**Which of the crystals of space group P31m has the wanted elastic constant C11**

Question: which of 12 crystals of space group P31m has an elastic constant C11 of 71.17 GPa, within 9.00 GPa? We calculate the elastic constant C11 one candidate at a time, using MACE-MPA-0 in MACE.

Earlier calculations give the volume per atom of each candidate. The table below lists them.

\begin{tabular}{lr}
\hline
candidate & volume per atom (Å³) \\
\hline
Mg3Zn2CdSe6 & 26.50 \\
GeSn6C5 & 18.10 \\
Zr5Mn5Si6 & 16.01 \\
MgZn2Cd3O6 & 14.56 \\
Nb5SiC6 & 12.79 \\
Al3Ga2InAs6 & 24.50 \\
CaZn5O6 & 13.18 \\
HfV2Si3C6 & 11.59 \\
Sc2AlGa3P6 & 22.76 \\
Zn6Te5S & 28.06 \\
In6As3P2N & 25.75 \\
Li4CS6O & 16.75 \\
\hline
\end{tabular}

Earlier results for crystals of space group P31m show a trend. Those with a larger volume per atom mostly have a lower elastic constant C11. We use this to guide the choice.

Candidate 1 is CaZn5O6. It gives 162.21 GPa. This is too high. So we pick a crystal with a larger volume per atom: GeSn6C5, at 18.10 Å³. It gives 173.52 GPa. The result for GeSn6C5 moved away from the target, against the rule of thumb. So the volume per atom is not all that matters. Since the value is too high, we look for a larger volume per atom. In6As3P2N has 25.75 Å³. It gives 95.43 GPa. Since the value is too high, we look for a larger volume per atom. Zn6Te5S has 28.06 Å³. It gives 77.27 GPa. This crystal meets the target of 71.17 GPa within the tolerance. We stop here, after four runs.